Which of 12 films with (10-10) faces has a surface energy of 2.648 J/m², within 0.090 J/m²? The surface energy is calculated with PET-MAD-S 1.6 in UPET 0.3.1, one candidate at a time.

Earlier calculations give the mean nearest-neighbour distance of each candidate, listed below.

```
candidate       crystal structure    film  mean nearest-neighbour distance (Å)
Sc2VN3(10-10)               P-3m1  13.3 Å                                2.069
La2Sn(10-10)             P6_3/mmc   9.8 Å                                3.184
HfAl2(10-10)             P6_3/mmc   4.5 Å                                2.711
Mg2Sn(10-10)                P-62m  19.4 Å                                3.063
PdSb(10-10)             NiAs type  14.1 Å                                2.715
TaN(10-10)                  P-62m  12.0 Å                                2.083
YIn2N3(10-10)               P-3m1  11.8 Å                                2.236
AlAgO2(10-10)                R-3m   5.8 Å                                1.890
NbC(10-10)               P6_3/mmc   6.4 Å                                2.112
Sc2AlN3(10-10)              P-3m1  13.4 Å                                2.045
Pd2Ge(10-10)                P-62m  11.6 Å                                2.492
KSnAs(10-10)               P6_3mc   7.1 Å                                2.862
```

The search draws on a trend seen earlier for films with (10-10) faces: a larger mean nearest-neighbour distance mostly comes with a lower surface energy.

For PdSb(10-10), the first candidate, the surface energy comes out at 0.704 J/m².

Below target, so the search moves to AlAgO2(10-10), with a smaller mean nearest-neighbour distance (1.890 Å), and obtains 2.600 J/m².

This is the crystal the search was looking for.